We are looking among 15 crystals of four elements for one with a minimum direct gap of 1.707 eV, give or take 0.080 eV. Each candidate is calculated separately with LDA in CP2K.

For each candidate, the formation energy is already known from earlier calculations, as listed here.

```json
[
  {"candidate": "CaLaScO4", "structure": "I4mm", "formation energy (eV/atom)": -2.991},
  {"candidate": "Al3B3PN5", "structure": "Amm2", "formation energy (eV/atom)": -0.796},
  {"candidate": "Y3InSe3S3", "structure": "R3m", "formation energy (eV/atom)": -1.667},
  {"candidate": "Ga2SiGeO7", "structure": "Cm", "formation energy (eV/atom)": -2.290},
  {"candidate": "AlGa2BAs4", "structure": "R3m", "formation energy (eV/atom)": -0.145},
  {"candidate": "MgZn3Te2Se2", "structure": "P3m1", "formation energy (eV/atom)": -0.592},
  {"candidate": "MgCdSi2P4", "structure": "I-4", "formation energy (eV/atom)": -0.306},
  {"candidate": "RbKAl2Br8", "structure": "Cmmm", "formation energy (eV/atom)": -1.587},
  {"candidate": "Mg3Zn5Te6Se2", "structure": "R3m", "formation energy (eV/atom)": -0.613},
  {"candidate": "Cs2TiAg2S4", "structure": "P4_2/mcm", "formation energy (eV/atom)": -1.155},
  {"candidate": "Al2GaAs2P", "structure": "P3m1", "formation energy (eV/atom)": -0.480},
  {"candidate": "MgZnCd2Te4", "structure": "Cm", "formation energy (eV/atom)": -0.479},
  {"candidate": "Al4Sb2AsP", "structure": "R3m", "formation energy (eV/atom)": -0.323},
  {"candidate": "CdPbSeS", "structure": "R3m", "formation energy (eV/atom)": -0.473},
  {"candidate": "ScGa2InO6", "structure": "P-3m1", "formation energy (eV/atom)": -2.505}
]
```

Among crystals of four elements, a higher formation energy has mostly gone with a smaller minimum direct gap in earlier results. That guides which candidate we try.

For CdPbSeS, the first candidate, the minimum direct gap is 1.175 eV. Too low. We move to a lower formation energy and take Cs2TiAg2S4, with -1.155 eV/atom, which gives 1.811 eV. The linear estimate from the last two results is a formation energy of about -1.043 eV/atom. Of those left, Al3B3PN5 is nearest at -0.796 eV/atom: 1.782 eV. So this crystal is the one we were looking for.